Crystals of three elements: finding a crystal by its mean nearest-neighbour distance

The question: which of 8 crystals of three elements has a mean nearest-neighbour distance of 2.5327 Å, within 0.0200 Å? The mean nearest-neighbour distance is calculated with LDA in VASP, for one candidate at a time. The mean atomic mass is already known for every candidate. It is listed below.

| candidate | structure | mean atomic mass (u) |
|---|---|---|
| Pb2HN | R-3m | 107.35 |
| BiSbTe3 | C2 | 142.71 |
| Pd2SiGe | Pmn2_1 | 78.39 |
| Zn2SeS | P4/mmm | 60.45 |
| CsICl2 | R-3m | 82.68 |
| Mg3Cu5O8 | Pm | 32.41 |
| CsCd4As3 | P4/mmm | 100.91 |
| WTeSe | R3m | 130.14 |

In crystals of three elements, mean atomic mass and mean nearest-neighbour distance mostly move together. Those with a higher mean atomic mass tend to have a larger mean nearest-neighbour distance. We choose with this in mind. Start with CsICl2. The calculated mean nearest-neighbour distance is 2.7662 Å. Too high. The next candidate should have a lower mean atomic mass. We take Zn2SeS (60.45 u), which gives 2.5505 Å. This crystal meets the target of 2.5327 Å. The search is complete.